The question here is at which biaxial strain in the (0001) plane the density of ZrWS4 (P-6m2) reaches 5.868 g/cm³, to within 0.020 g/cm³. We answer it with PBE+D3(BJ) calculations in VASP. Only the settings -2, -1, 0, +1 and +2 % are available for runs.

A first calculation at 0 % yields 5.769 g/cm³.

As stretching a crystal usually lowers its density, and the result so far is too low, −2 % is tried next. It yields 5.977 g/cm³.

From a straight line through the last two runs, the target should lie near −1.0 %. A run at −1 %, the nearest setting on offer, gives 5.874 g/cm³.

That is within the tolerance, and the search is complete.